At which strain along [010] under uniaxial stress does NaCO2 (P2_1/c) have a minimum direct gap of 5.224 eV? A deviation of up to 0.005 eV is accepted. The search uses HSE06@PBE calculations run in GPAW 26.7.0. The calculations used structures relaxed earlier with PBEsol. Calculations can be performed at -1, -0.5, 0, +0.5 and +1 % and at no other setting.

The search starts at 0 %. The result is 5.253 eV. The value is too high. A single run cannot show the direction. So a second run is made at −1 %, giving 5.307 eV.

By a straight line through the last two points, the target lies near +0.54 %. +0.5 % is the nearest setting available. It yields 5.227 eV. The tolerance is met. The search concludes with three runs in total.